# The biaxial strain in the (001) plane at which TiVCo2Si2 (Pmn2_1) reaches a desired volume per atom

At which biaxial strain in the (001) plane does the volume per atom of TiVCo2Si2 (Pmn2_1) reach 12.64 Å³, within 0.02 Å³? Calculations with PBE in the unnamed plane-wave code answer this. Each candidate setting must come from this list: -1.5, -0.75, 0, +0.75 and +1.5 %.

We start at 0 % and obtain 12.52 Å³. The current value is too low. It is known that stretching a crystal usually gives it more volume, so the search shifts to +1.5 % and finds 12.76 Å³. A linear estimate places the target around +0.75 %. We take the nearest setting, +0.75 %, and obtain 12.64 Å³. This one is within the tolerance, and the search finishes.